Tuning the Debye temperature of MgZnSeS (P3m1) through the share of Zn replaced by Cd

Calculations with SevenNet-0 in SevenNet locate the share of Zn replaced by Cd at which the Debye temperature of MgZnSeS (P3m1) comes to 210.43 K, accepting a deviation of 4.00 K. We compute this quantity only at 0, 33.3, 66.7 and 100 %.

At 0 %, the calculation yields 284.35 K. The search starts at one end of the range, where the value turns out too high. The remaining settings all lie on one side, and the run with 33.3 % returns 261.59 K. We continue in the same direction to 66.7 %, because the last step did not go far enough, and obtain 245.39 K. Moving further, to 100 %, gives 210.03 K, as the previous step went the right way but stopped short of the target. The result meets the tolerance, and no further runs are needed.